The question is which biaxial strain in the (010) plane brings the density of TiSi2 (Fddd) to 4.236 g/cm³, within 0.009 g/cm³. Calculations with PBE in GPAW 26.7.0 answer it. The set of possible settings is limited to -2.4, -1.6, -0.8 and 0 %.

At 0 %, the first result is 4.050 g/cm³. So far the result is too low. Since stretching a crystal usually lowers its density, the next setting is −1.6 %. It gave 4.171 g/cm³. A straight line through the last two runs reaches the target near −2.46 %. The nearest available setting is −2.4 %. It gives 4.233 g/cm³. This is within the tolerance. The search ends.